Which of 12 point defects in crystals that contain nitrogen has a defect formation energy of 6.49 eV, within 0.30 eV? We calculate the defect formation energy one candidate at a time with SevenNet-l3i5 in SevenNet 0.13.0. The outward shift of the neighbours of each candidate is known from earlier calculations, as listed below.

<table>
<tr><th>candidate</th><th>crystal structure</th><th>defect</th><th>mean outward shift of neighbours (Å)</th></tr>
<tr><td>GaIn3N4</td><td>P3m1</td><td>In vacancy (site 2 of 3), cell of 31 atoms</td><td>0.1</td></tr>
<tr><td>GaAlN2</td><td>P3m1</td><td>Ga vacancy (site 1 of 2), cell of 31 atoms</td><td>0.2</td></tr>
<tr><td>Hf4CN3</td><td>Cmmm</td><td>Hf vacancy (next to 2 C and 4 N), cell of 31 atoms</td><td>0.1</td></tr>
<tr><td>ZrHfTiN3</td><td>P3m1</td><td>Ti-on-Hf antisite, cell of 24 atoms</td><td>0.0</td></tr>
<tr><td>Hf4CS2N</td><td>P-3m1</td><td>N vacancy, cell of 31 atoms</td><td>0.0</td></tr>
<tr><td>Zr2HfN3</td><td>I4/mmm</td><td>Hf-on-Zr antisite, cell of 30 atoms</td><td>-0.1</td></tr>
<tr><td>Ba3NaN</td><td>P6_3/mmc</td><td>N vacancy, cell of 29 atoms</td><td>0.3</td></tr>
<tr><td>HfTiN2</td><td>P4/mmm</td><td>Hf-on-Ti antisite, +2% biaxial strain in the (001) plane, cell of 32 atoms</td><td>0.0</td></tr>
<tr><td>AlGaAsN</td><td>P3m1</td><td>Al-on-Ga antisite, cell of 36 atoms</td><td>0.0</td></tr>
<tr><td>HfBrN</td><td>–</td><td>Br vacancy, sheet, cell of 23 atoms</td><td>0.1</td></tr>
<tr><td>MgSnN2</td><td>R3m</td><td>Mg-on-Sn antisite, cell of 28 atoms</td><td>0.0</td></tr>
<tr><td>NbWCN</td><td>Pmm2</td><td>N vacancy, cell of 31 atoms</td><td>0.0</td></tr>
</table>

Earlier results for point defects in crystals that contain nitrogen show that a larger outward shift of the neighbours mostly goes with a higher defect formation energy, which guides the choice.

The N vacancy in Hf4CS2N is tried first, with a defect formation energy of 3.10 eV.

The value is too low. The In vacancy in GaIn3N4, with a larger outward shift of the neighbours (0.1 Å), gives 6.36 eV.

This crystal is the one sought, and the search ends.